### Biaxial strain in the (100) plane and the density of Y3Ti3Al2C2 (P4mm): locating a target value

We want the density of Y3Ti3Al2C2 (P4mm) to be 4.276 g/cm³, within 0.020 g/cm³. The question is which biaxial strain in the (100) plane gives this. Calculations with PBE in the unnamed code answer it. Calculations are available only at 0, +1.5, +3 and +4.5 %.

We start at 0 %. The result is 4.319 g/cm³. The value so far is too high. We know that stretching a crystal usually lowers its density. So the next setting is +1.5 %, on the side this points to. It gives 4.230 g/cm³. The answer is that no available setting works. The target 4.276 g/cm³ lies between the results of the neighbours 0 % and +1.5 %, and both are outside the tolerance. The closest is 0 %, giving 4.319 g/cm³. A straight line through the two results reaches the target near +0.7 %.